## Screen of films that contain silicon by work function

This section looks for a crystal among 10 films that contain silicon whose work function is 4.4 eV, within 0.1 eV. Candidates are calculated one after another with r2SCAN in the unnamed code.

Earlier calculations give the mean nearest-neighbour distance for every candidate, as listed here.

| candidate | crystal structure | film | mean nearest-neighbour distance (Å) |
|---|---|---|---|
| CoNi2Si6(100) | I4/mmm | 7.6 Å | 2.298 |
| Co2NiSi6(100) | I4/mmm | 3.8 Å | 2.270 |
| CoNiSi4(10-10) | R-3m | 4.4 Å | 2.254 |
| YCu2Si2(100) | I4/mmm | 5.9 Å | 2.462 |
| NiSi2(100) | I4/mcm | 8.2 Å | 2.320 |
| Ni2Pd3PtSi3(010) | Amm2 | 10.6 Å | 2.334 |
| Ru2Si(100) | Pnma | 10.5 Å | 2.440 |
| HfSi4C5(100) | I-4 | 3.5 Å | 1.762 |
| Si3Ge6SnPb2(10-10) | P31m | 12.4 Å | 2.493 |
| BaPt4Si4(100) | I4/m | 8.4 Å | 2.460 |

Guided by earlier results for films that contain silicon, the search assumes that a larger mean nearest-neighbour distance mostly means a smaller work function. A first calculation for CoNi2Si6(100) yields a work function of 5.0 eV. Since the value is above the target, a candidate with a larger mean nearest-neighbour distance is chosen: YCu2Si2(100), at 2.462 Å. Its result is 4.2 eV. Drawing a straight line through the last two points, the target lies near a mean nearest-neighbour distance of 2.421 Å. The closest candidate left is Ru2Si(100), at 2.440 Å, with a result of 4.4 eV. That is within the tolerance: the crystal sought is Ru2Si(100), with 4.4 eV, found after three runs.